We look for the strain along [1-100] under uniaxial stress that brings the density of Co2NiPt (P3m1) to 13.015 g/cm³, to within 0.009 g/cm³, calculating with PBEsol in VASP. Calculations were possible only at -2.4, -1.6, -0.8 and 0 %.

We start at -2.4 %, which gives 13.123 g/cm³. The value so far is too high. Since stretching a crystal usually lowers its density, the next setting should lie on the side that corrects this, so we try -0.8 %, which gives 13.038 g/cm³.

From the last two runs, a linear estimate gives about -0.37 %. We take the nearest available setting, 0 %, and obtain 12.994 g/cm³. The search ends without a match. The target of 13.015 g/cm³ falls between the results for the neighbouring settings -0.8 % and 0 %, but both miss it by more than the tolerance. Of the two, 0 % comes closest with 12.994 g/cm³, and a straight line between them meets the target at about -0.38 %.